The aim is to find the strain along [11-20] under uniaxial stress at which the band gap of ScGa3O6 (R3) reaches 2.99 eV, to within 0.01 eV. Calculations with PBE in VASP are used for this. The available settings are limited to 0, +0.75, +1.5 and +2.25 %.

The first run, at 0 %, gives 3.08 eV. An extreme setting was tried first and gave too high a value. The remaining options all lie on one side, so +0.75 % comes next: 3.04 eV.

From the last two runs, a linear estimate places the target at roughly +1.69 %. The run at +1.5 %, the nearest setting, yields 2.99 eV. That is close enough to 2.99 eV, and the search finishes here.